**Ga3Tl3TeSe5 (Cm): finding the share of Ga replaced by Al that gives a wanted lattice parameter c**

This entry tracks a search for the share of Ga replaced by Al that brings the lattice parameter c of Ga3Tl3TeSe5 (Cm) to 9.6709 Å, within 0.0040 Å, using r2SCAN+D4 calculations in the unnamed code. Bear in mind that we can only look at 0, 33.3, 66.7 and 100 %, since those are the settings for which runs can be done here.

The search begins at 33.3 %, which gives 9.6161 Å.

This falls short of the target, but a single run cannot tell which way to go. A second run at 0 % gives 9.5929 Å.

Since the value moved away from the target, the next run was made at 100 %, on the other side. The result is 9.6686 Å.

The search is finished: the result lies within the tolerance, reached in three runs.